At which biaxial strain in the (0001) plane does the maximum zone-centre phonon frequency without LO shift of AlAgO2 (P6_3/mmc) come to 767.1 cm⁻¹, within 1.0 cm⁻¹? This is answered by PBEsol calculations carried out in VASP. Only 0, +0.5, +1 and +1.5 % are supported as settings for new runs.

The calculation at 0 % yields 781.9 cm⁻¹.

A result above the target was obtained at the very first setting, which lay at one end of the range. Only one direction was therefore left open, and +1 % was run next, giving 769.4 cm⁻¹.

Not far enough yet. The next run is made further on, at +1.5 %, and gives 763.3 cm⁻¹.

The target of 767.1 cm⁻¹ is bracketed by the adjacent settings +1 % and +1.5 %, neither of which is close enough. The best available result is therefore 769.4 cm⁻¹, from +1 %. A straight line between the two results reaches 767.1 cm⁻¹ at approximately +1.19 %.

A complete list of the runs, in chronological order, is given below.

```
strain (%)	max. phonon at Γ, no LO shift (cm⁻¹)
0	781.9
1	769.4
1.5	763.3
```